At which biaxial strain in its plane does the mean nearest-neighbour distance of ZrPtSn2Se8 (single layer) hit 2.593 Å, within 0.001 Å? We find out by running PBEsol calculations in VASP 6.6.1. For this study, runs are limited to 0, +0.75, +1.5 and +2.25 %, with nothing in between.

Our first run is at 0 %. It comes out at 2.590 Å. So far the result is too low. We know that stretching a crystal usually moves its atoms apart, so that points to +0.75 % as the next setting. It gives 2.593 Å. That result is within the tolerance, which wraps up the search after two runs.